Which of these 12 crystals of two elements has a minimum direct gap of 0.74 eV? We accept anything within 0.10 eV and check candidates one by one with r2SCAN+D3(BJ) calculations in the unnamed code.

The table below lists the volume per atom for each candidate, taken from earlier calculations.

| candidate | volume per atom (Å³) |
|---|---|
| ZrO2 (P4_2/nmc) | 11.2 |
| Se2C (Pbcn) | 29.7 |
| InP (wurtzite) | 25.4 |
| InS (C2/m) | 23.6 |
| InTe (P-6m2) | 36.0 |
| NbCl5 (I4/m) | 26.2 |
| MgS (P6_3mc) | 22.3 |
| GeS2 (Ibam) | 25.8 |
| CdS (P6_3mc) | 25.0 |
| AsS2 (C2/m) | 21.4 |
| SnO2 (CdI2 type) | 13.3 |
| MgCl2 (CdI2 type) | 22.0 |

To choose the next candidate, we lean on earlier results for crystals of two elements, which show that those with a larger volume per atom mostly have a smaller minimum direct gap. Our first choice is MgCl2, and we get 6.42 eV. The result exceeds the target. The next choice, Se2C, has a larger volume per atom of 29.7 Å³ and gives 2.37 eV. Too high. InTe, whose volume per atom is 36.0 Å³, is larger in volume per atom and gives 0.76 eV. This result is close enough to 0.74 eV, which makes it the crystal we were after.